The aim is the pressure that brings the volume per atom of HgPbS2 (R3m) to 22.412 Å³ within 0.090 Å³. The calculations use r2SCAN+D3(BJ) in VASP. Calculations are available only at 0, 1.5, 3, 4.5 and 6 GPa.

Starting at 0 GPa, we obtain 23.404 Å³. The value so far is too high. Since pressure lowers the volume per atom, the next run used 1.5 GPa, which gave 22.898 Å³.

From the last two runs, a linear estimate puts the target at about 2.9 GPa. The closest available setting is 3 GPa, which gives 22.458 Å³. This value falls within the tolerance, and no further runs are needed.